At which biaxial strain in the (0001) plane does the minimum direct gap of SiC (P-6m2) reach 1.57 eV, within 0.02 eV? I answer this with LDA calculations in SIESTA 5.4.2. For this exercise, runs are possible at 0, +1.2, +2.4 and +3.6 % only.

At 0 %, the first result is 1.69 eV. Too high on the first run, at a setting that cannot be pushed further: so the remaining candidates all lie on one side. The next run uses +2.4 % and gives 1.47 eV. According to a linear estimate from the last two runs, about +1.3 % should hit the target. The nearest available choice is +1.2 %. It yields 1.57 eV. This meets the target of 1.57 eV within the tolerance, and the search stops.

The table below lists all the runs I have just described, in the order in which I made them.

| strain (%) | minimum direct gap (eV) |
|---|---|
| 0 | 1.69 |
| 2.4 | 1.47 |
| 1.2 | 1.57 |